Goal: a density of 6.988 g/cm³ for HfSi2GeSn2N8 (Cm), within 0.006 g/cm³, by varying the strain along [001] under uniaxial stress. All runs use SevenNet-0+D3(BJ) in SevenNet. The available settings are -1.6, -0.8, 0, +0.8 and +1.6 %. Runs at other settings are not possible.

Run 1 at 0 %: 7.049 g/cm³. The value is too high, and stretching a crystal usually lowers its density. The next setting is therefore +0.8 %, with a result of 7.019 g/cm³. From a straight line through the last two results, the target lies near +1.63 %. At +1.6 %, the closest available setting, the result is 6.988 g/cm³. With this result inside the tolerance, the search for 6.988 g/cm³ is complete.

Each run from this workflow appears below, in the sequence in which it was made.

```
strain (%)  density (g/cm³)
0                     7.049
0.8                   7.019
1.6                   6.988
```